# The mean nearest-neighbour distance of AgCl (rock salt) versus the pressure, and where it meets the target

Which pressure brings the mean nearest-neighbour distance of AgCl (rock salt) to 2.711 Å, give or take 0.006 Å? The calculations below, done with PBE in Quantum ESPRESSO, settle it. The available runs are at 0, 2, 4, 6 and 8 GPa, and computing at any other setting was not possible.

The first run, at 0 GPa, gives 2.805 Å. The value so far is too high. Since pressure usually brings the atoms closer together, the next setting to try is 2 GPa, which gave 2.766 Å. Based on a straight line through the previous two runs, about 4.8 GPa should do it. Running at 4 GPa, the nearest option, gives 2.734 Å. A straight line through the last two runs reaches the target at about 5.4 GPa. The nearest available setting is 6 GPa, which gives 2.707 Å. That is within tolerance of the target, so the search stops here.

The full list of runs, kept in the order they were carried out, is below.

\begin{tabular}{lr}
\hline
pressure (GPa) & mean nearest-neighbour distance (Å) \\
\hline
0 & 2.805 \\
2 & 2.766 \\
4 & 2.734 \\
6 & 2.707 \\
\hline
\end{tabular}